## Crystals of space group P4/nmm: picking a crystal with the desired longitudinal speed of sound

The target is a longitudinal speed of sound of 3.7 km/s, with a tolerance of 0.1 km/s, among 14 crystals of space group P4/nmm. Each candidate is calculated separately with MACE-MPA-0 in MACE. The table below gives the known mean atomic mass of each candidate.

| candidate | mean atomic mass (u) |
|---|---|
| ZrPtGe2 | 107.9 |
| LaTiAlPbO6 | 51.7 |
| MoSiAs | 66.3 |
| AlGaFe2Co4 | 55.5 |
| NbAu | 144.9 |
| HfTiN2 | 63.6 |
| ZrNbC2 | 52.0 |
| HfTaN | 124.5 |
| TiCrN2 | 32.0 |
| TaNbN | 96.0 |
| NbMo | 94.4 |
| Li2CeP2 | 43.2 |
| ZrSnTe | 112.5 |
| NaCdSi | 54.5 |

Among crystals of space group P4/nmm, a higher mean atomic mass has mostly gone with a lower longitudinal speed of sound in earlier results, so the next candidate is chosen accordingly. Starting with ZrPtGe2, the calculated longitudinal speed of sound is 4.8 km/s. That is too high, so the next pick has a higher mean atomic mass: HfTaN, with 124.5 u. It gives 4.4 km/s. The last result lies above the target. Going to a higher mean atomic mass, the choice is NbAu with 144.9 u, giving 3.8 km/s. With this result inside the tolerance, the search is complete after three runs.